**Strain along [0001] under uniaxial stress as a route to a target transverse strain in ZrHfTiN3 (P3m1)**

Which strain along [0001] under uniaxial stress gives ZrHfTiN3 (P3m1) a transverse strain of -0.338 %, within 0.060 %, is determined here by calculations with PBEsol in Quantum ESPRESSO 7.5. Runs could be performed at -2, -1, +1 and +2 % and at no other settings.

The search begins at -1 %, which gives 0.311 %. The value so far was too high. Since a crystal that is stretched in one direction usually shrinks across it, the next run moved to +2 %, which gave -0.590 %.

Drawing a straight line through the last two results puts the target near +1.2 %, so the next run is at +1 %, the closest setting available. It gives -0.304 %. That result is within the tolerance, and no further runs were needed.

The runs described above are collected in the table below, in the order in which they were carried out.

```
strain (%)  transverse strain (%)
-1                          0.311
2                          -0.590
1                          -0.304
```